### Adjustment of pressure to obtain a given minimum direct gap in AlB2N3 (Amm2)

At which pressure does the minimum direct gap of AlB2N3 (Amm2) come to 4.469 eV, within a tolerance of 0.010 eV? This is established through calculations with HSE06@PBE using GPAW 26.7.0. The crystal structures used in these calculations had previously been relaxed with rev-vdW-DF2. Only the settings 0, 1, 2 and 3 GPa are accessible to calculation.

The first run, at 1 GPa, gives 4.577 eV. This value is too high, and a single run does not indicate in which direction to proceed. A second run is therefore made at 3 GPa, giving 4.747 eV.

According to a linear estimate from the last two runs, the target lies at about -0.3 GPa. The calculation is carried out at 0 GPa, the nearest available setting, and produces 4.475 eV. This value lies within the tolerance, and the search concludes.